Selecting from films that contain gallium by ionisation energy

We have 15 films that contain gallium and want one with an ionisation energy of 7.30 eV, within 0.09 eV. The ionisation energy is calculated for one candidate at a time, with SCAN using VASP. The crystal structures were relaxed beforehand with PBE, a different method from the one used for these values.

The following table shows the band gap of the candidates, as found in earlier calculations.

| candidate | crystal structure | film | band gap (eV) |
|---|---|---|---|
| ScGaN2(11-20) | P3m1 | 5.1 Å | 1.755 |
| Ga3InO6(100) | – | 12 Å, In at the surface | 2.459 |
| Ga2Ge2O7(001) | C2/c | 4.6 Å | 3.134 |
| GaInAsP(11-20) | R3m | 10.3 Å | 1.157 |
| GaInSb2(11-20) | P3m1 | 4.5 Å | 1.422 |
| Al2Ga3As3P2(11-20) | R3m | 6.0 Å | 0.581 |
| GaInN2(11-20) | – | 7 Å, Ga at the surface | 1.016 |
| AlGaPN(11-20) | P3m1 | 7.0 Å | 1.810 |
| YSc3Ga2In3N9(010) | – | 7 Å, Ga at the surface | 0.619 |
| Ga2In3Sb2As3(11-20) | R3m | 8.8 Å | 0.894 |
| AlGa2As2P(010) | Imm2 | 8.0 Å | 1.333 |
| GaInSbAs(11-20) | P3m1 | 8.7 Å | 1.100 |
| GaPSe4(100) | I-4 | 12.0 Å | 1.597 |
| AlGa2Sb2As(100) | Imm2 | 8.6 Å | 0.592 |
| AlGa3O6(100) | – | 12 Å, Al at the surface | 2.887 |

In earlier results for films that contain gallium, the band gap and the ionisation energy have mostly risen together, so that a larger band gap usually means a higher ionisation energy. We follow this pattern when choosing the next candidate.

1. Our first choice is GaInN2(11-20), and its ionisation energy turns out to be 5.93 eV.
2. As the value falls short of the target, a crystal with a larger band gap is chosen next. This is AlGaPN(11-20), at 1.810 eV, and the result is 5.47 eV.
3. AlGaPN(11-20) does not behave as the rule of thumb predicts, since its result moved away from the target. So other factors besides the band gap play a part, and the search continues. As the value falls short of the target, a crystal with a larger band gap is chosen next. This is Ga2Ge2O7(001), at 3.134 eV, and the result is 7.25 eV.

This crystal therefore meets the target, and the search stops after three runs.